Which of 13 crystals of two elements has a density of 12.82 g/cm³, within 0.30 g/cm³? We calculated the density one candidate at a time with PBEsol in the unnamed plane-wave code. The mean atomic mass, already known for every candidate, is listed below.

```
candidate,structure,mean atomic mass (u)
CsCl,CsCl type,84
In2O3,R-3c,56
AlPt,P2_13,111
CoSi2,I4/mcm,38
HfO2,fluorite,70
Ta2O5,Pmmn,63
ZrSe2,CdI2 type,83
LuSe,rock salt,127
CdSe,P6_3/mmc,96
Nb3O,Pm-3n,74
Be3N2,P6_3/mmc,11
BeS,P4/nmm,21
CoGe,C2/m,66
```

For crystals of two elements, earlier results show a higher density mostly where the mean atomic mass is higher, so this trend guides the search. For BeS, the first candidate, the density is 2.04 g/cm³. The result is under the target, so the next choice was AlPt, with its higher mean atomic mass of 111 u. It gives 12.78 g/cm³. This lies within the tolerance around the target of 12.82 g/cm³, so this crystal is the one sought, found after two runs.